Calculations with PBEsol in VASP are run on 9 crystals of space group P312, one after the other, until one has a minimum direct gap of 1.5 eV within 0.1 eV. The following table gives the mean nearest-neighbour distance of every candidate. The values come from earlier calculations.

| candidate | mean nearest-neighbour distance (Å) |
|---|---|
| GaBiTeO6 | 1.998 |
| CaMoSnO6 | 1.994 |
| TiGeO4 | 1.753 |
| SrPtTeO6 | 2.028 |
| CaBiAsO6 | 1.951 |
| CdMoSiO6 | 1.863 |
| HfGeO4 | 1.781 |
| SrGeTeO6 | 1.985 |
| ZnSnPbCl6 | 2.553 |

Among crystals of space group P312, earlier results link a larger mean nearest-neighbour distance to a smaller minimum direct gap in most cases. We use this to choose.

We start with CaBiAsO6, which gives 1.9 eV. The result exceeds the target. We move to SrPtTeO6, with a larger mean nearest-neighbour distance of 2.028 Å, and get 2.3 eV. For SrPtTeO6, the value moved the wrong way. The mean nearest-neighbour distance is therefore not the only factor. The search goes on. To bring the value down, a crystal with a larger mean nearest-neighbour distance is chosen. This is ZnSnPbCl6 (2.553 Å), which gives 1.5 eV. That is within the tolerance, so this crystal is the one sought. The search took three runs.